Among 12 point defects in crystals that contain tellurium, find one with a change in volume per atom of -1.24 % to within 0.30 %. Each candidate needs its own PBE+D3(BJ) calculation in VASP. Earlier calculations give the distance to the site's neighbours of each candidate. They are listed below.

```
candidate  crystal structure                      defect  mean distance to neighbours (Å)
HfTeS                  P-6m2  Sb-doped, cell of 24 atoms                             2.85
Hf4Te3Se5                 Cm                       20% P                             2.56
VWTe2S2                P-6m2  In-doped, cell of 24 atoms                             2.87
Hf4TeSe6S                 Pm   P-doped, cell of 24 atoms                             2.54
Sb4Te3Se3                P-1  Ge-doped, cell of 30 atoms                             2.92
GaInTeSe               P-6m2  Hg-doped, cell of 32 atoms                             2.83
Pt4Te3Se5               P3m1  As-doped, cell of 36 atoms                             2.51
MoTeSe                 P-3m1  Bi-doped, cell of 24 atoms                             2.84
Sn4Te3S5                  Cm                      25% Al                             2.53
Hf5Te4Se6               P3m1                      20% In                             2.93
TiWTe2S2               P-6m2                      25% Cl                             2.46
NbWTe2Se2              P-6m2  Sb-doped, cell of 24 atoms                             2.96
```

Earlier results for point defects in crystals that contain tellurium show a pattern. Those with a larger distance to the site's neighbours mostly have a larger change in volume per atom. This guides our choice.

First up is In-doped VWTe2S2, with a result of 3.83 %. The result is above the target. We move to Sn4Te3S5 with 25% Al, with a smaller distance to the site's neighbours of 2.53 Å. Its result is -4.70 %. That is too low. So we pick a crystal with a larger distance to the site's neighbours: Bi-doped MoTeSe, whose distance to the site's neighbours is 2.84 Å. It gives 1.21 %. Too high. The next candidate should have a smaller distance to the site's neighbours. We take Hf4Te3Se5 with 20% P (2.56 Å), which gives -3.83 %. The value falls short. We choose Hg-doped GaInTeSe next, since its distance to the site's neighbours, 2.83 Å, is larger. It gives -1.27 %. That matches -1.24 %. The search ends after five runs.